The question is which of 8 crystals of three elements reaches an elastic constant C44 of 22.5 GPa, give or take 5.0 GPa. Each candidate gets its own RPBE calculation in VASP 6.6.1. Let's start from what we have: the volume per atom of every candidate, known from earlier calculations.

```
candidate          volume per atom (Å³)
Nb4C3N (Pm-3m)                   11.485
Zn2TeSe (P3m1)                   27.689
Al3As2P (I-4m2)                  23.065
NaLaO2 (I4_1/amd)                17.162
Ga3AlAs4 (P-43m)                 24.365
Ti4C3N (Pm-3m)                   10.210
Ga3BAs4 (P-43m)                  21.556
Sc2TeO2 (I4/mmm)                 17.029
```

Earlier results for crystals of three elements show that those with a larger volume per atom mostly have a lower elastic constant C44. We can use that to guide the choice.

1. The first candidate is Al3As2P, which gives 53.4 GPa.
2. The value being too high, the search turns to Zn2TeSe, which has a larger volume per atom (27.689 Å³). Its calculated value is 19.1 GPa.

This one meets the target of 22.5 GPa within the tolerance, which makes it the crystal we were after.